I tried to identify which of 12 crystals with the zinc-blende structure has a minimum direct gap matching 8.884 eV within 0.200 eV. For this I ran PW91 calculations in VASP 6.6.1, one candidate at a time.

Before calculating anything, I listed the known mean atomic mass of every candidate.

| candidate | mean atomic mass (u) |
|---|---|
| CdS | 72 |
| AlSb | 74 |
| CuCl | 49 |
| CdTe | 120 |
| CdSe | 96 |
| SiC | 20 |
| BeTe | 68 |
| AlAs | 51 |
| ZnO | 41 |
| BAs | 43 |
| BN | 12 |
| ZnSe | 72 |

Earlier results for crystals with the zinc-blende structure show that those with a higher mean atomic mass mostly have a smaller minimum direct gap. I used this to guide my choice.

My first calculation was for BAs, with a result of 3.255 eV.

The value was too low. I therefore picked BN, with a lower mean atomic mass of 12 u, and got 8.810 eV.

I took this crystal as the answer, having made two runs.